To find which of 10 crystals of three elements reaches a density of 4.633 g/cm³ within 0.300 g/cm³, the candidates are calculated one by one with optB86b-vdW in VASP 6.6.1.

Each candidate's mean atomic mass is known in advance, as the following table shows.

| candidate | structure | mean atomic mass (u) |
|---|---|---|
| GaAlN2 | R-3m | 31 |
| Cd2TeSe | P-6m2 | 108 |
| AlB3N4 | P-6m2 | 14 |
| TiSnCl6 | Fm-3m | 47 |
| ScInN2 | R-3m | 47 |
| CuPtSn2 | P-3m1 | 124 |
| Ta2VN3 | R32 | 76 |
| BaRh2As2 | I4/mmm | 99 |
| CdHg3O4 | Pm | 97 |
| MgMnBi | half-Heusler | 96 |

Within crystals of three elements, earlier results show that the density is mostly higher where the mean atomic mass is higher. This tendency guides the selection.

First, Ta2VN3 is calculated, giving a density of 12.419 g/cm³. Since the value is too high, a crystal with a lower mean atomic mass is chosen next. This is GaAlN2, with 31 u, and it gives 5.785 g/cm³. From a straight line through the last two points, a mean atomic mass of about 23 u should meet the target. The nearest candidate left is AlB3N4, at 14 u, giving 2.245 g/cm³. After three runs, the search ends without a match. Going by the results so far and the rule that guided the search, the wanted crystal should have a mean atomic mass between 14 u and 31 u, yet none of the untried candidates falls in that range. The closest result was that of GaAlN2, with 5.785 g/cm³.